## Adjustment of pressure to set the Drude plasma energy of Ba2N (R-3m)

The pressure at which Ba2N (R-3m) has a Drude plasma energy of 2.11 eV (tolerance 0.01 eV) is determined from a series of PBE calculations with VASP. Calculations are available only at 0, 0.5, 1 and 2 GPa.

The first run, at 0 GPa, gives 2.08 eV. Run 1 was placed at a boundary setting and returned a value below the target. All remaining candidates lie on one side of it. The next run, at 0.5 GPa, returned 2.11 eV. This is within the tolerance of the target, and the search ends.